**Identifying a crystal with a required volume per atom among crystals of space group Cmmm**

Which of 11 crystals of space group Cmmm has a volume per atom of 15.36 Å³ within 0.50 Å³? To answer this, candidates were calculated one after another using PBE as implemented in VASP 6.6.1.

The following table gives the known mean atomic mass for every candidate.

```
candidate,mean atomic mass (u)
MgHgF4,50
Ti3WO8,38
TaMo,138
Nd4DyNi6Pb11,153
Mg3SnO4,32
NbBiSe4,103
YFe2RhGe2,75
Ti4Si3Ge,44
CaMn2O3,33
NbV2MoO8,35
Ga3Ni5,63
```

For crystals of space group Cmmm, earlier calculations indicate that the volume per atom is mostly larger where the mean atomic mass is higher. This relation informed the order in which candidates were examined. Starting with Nd4DyNi6Pb11, the calculated volume per atom is 24.02 Å³. Being above the target, this result points to a lower mean atomic mass. YFe2RhGe2, with 75 u, was therefore calculated next and gives 15.72 Å³. This crystal is therefore the one sought, and the search ends here.